Finding a crystal with a chosen maximum zone-centre phonon frequency without LO shift among crystals of four elements

We search 16 crystals of four elements for a maximum zone-centre phonon frequency without LO shift of 872.0 cm⁻¹, allowing 100.0 cm⁻¹ either way. One candidate at a time, the maximum zone-centre phonon frequency without LO shift is calculated with r2SCAN+D3(BJ) in VASP.

Earlier calculations provide the mean nearest-neighbour distance of every candidate, as listed here.

| candidate | structure | mean nearest-neighbour distance (Å) |
|---|---|---|
| H4CSN2 | Pnma | 1.142 |
| HfPtSe2S2 | P3m1 | 2.507 |
| Al3GaSb2P2 | P-4m2 | 2.480 |
| Al3BSb2As2 | Amm2 | 2.368 |
| HfSnSe2S2 | P3m1 | 2.601 |
| H5C5N3O | P-1 | 1.148 |
| Al2CdSnO6 | P-3m1 | 1.905 |
| AlBAsN | P-6m2 | 1.870 |
| GaIn3Se3S | P3m1 | 2.569 |
| Mg2Ga2Te2S3 | P-3m1 | 2.427 |
| Mo2TeSeS2 | P3m1 | 2.482 |
| AlGaIn2Sb4 | P3m1 | 2.713 |
| AlGaIn2Sb4 | Pmm2 | 2.704 |
| ZrPtSe2S2 | P3m1 | 2.521 |
| ZrTiSe2S2 | P3m1 | 2.535 |
| GaInSeS2 | Cmc2_1 | 2.353 |

Earlier results show that, for crystals of four elements, the maximum zone-centre phonon frequency without LO shift is mostly lower where the mean nearest-neighbour distance is larger. This is the rule we use to pick candidates.

The search opens with Al3BSb2As2, whose calculated maximum zone-centre phonon frequency without LO shift is 503.9 cm⁻¹.

That is too low, so next we take a crystal with a smaller mean nearest-neighbour distance: GaInSeS2, whose mean nearest-neighbour distance is 2.353 Å. It gives 387.1 cm⁻¹.

With GaInSeS2 we ended up further from the target, contrary to the rule of thumb. Clearly mean nearest-neighbour distance does not decide everything, and we continue. We are too low, which points to a crystal with a smaller mean nearest-neighbour distance. With 1.905 Å, Al2CdSnO6 fits, and it gives 926.8 cm⁻¹.

This is the crystal we were looking for.